Which of these 8 crystals of space group P3m1 that contain nitrogen has a band gap of 1.6 eV, give or take 0.1 eV? One candidate at a time, vdW-DF-C09 calculations in SIESTA answer that. The crystal structures had been relaxed with r2SCAN before these calculations. Already known for every crystal is the mean atomic mass, given in the table below.

| candidate | mean atomic mass (u) |
|---|---|
| AlGaBN3 | 25 |
| Al5GaN6 | 24 |
| GaB2N3 | 22 |
| YAlBN3 | 28 |
| AlB2N3 | 15 |
| Al5InN6 | 28 |
| AlB5N6 | 14 |
| ScAlBN3 | 21 |

For crystals of space group P3m1 that contain nitrogen, earlier results suggest that a higher mean atomic mass usually comes with a smaller band gap, so the choice follows that trend.

A first run on Al5GaN6 yields 3.6 eV. With the last result too high, YAlBN3 follows (mean atomic mass 28 u, which is higher), and it gives 1.6 eV. Close enough: this is the crystal that was wanted.